## Matching a wanted Fermi velocity with one of the crystals of space group R-3m that contain molybdenum

We look for a Fermi velocity of 4.39 ×10⁵ m/s, within 0.10 ×10⁵ m/s, among 9 crystals of space group R-3m that contain molybdenum, calculating one candidate at a time with PBE in Quantum ESPRESSO. Before these calculations, the structures had been relaxed with a different method, PBEsol. The mean atomic mass of every candidate is already known:

```
candidate  mean atomic mass (u)
NbMo                       94.4
TiMo                       71.9
MoSiN2                     38.0
WMo3                      117.9
TaMo                      138.4
CoMo                       77.4
WMo                       139.9
NbMoN2                     54.2
TiMoN2                     43.0
```

For crystals of space group R-3m that contain molybdenum, earlier results suggest that the Fermi velocity is mostly higher when the mean atomic mass is higher. We let this guide the search. Candidate one is TiMo, and its Fermi velocity is 4.19 ×10⁵ m/s. The result is below the target, so we move to a higher mean atomic mass. The crystal CoMo, at 77.4 u, gives 4.36 ×10⁵ m/s. This crystal meets the target within the tolerance, and the search ends after two runs.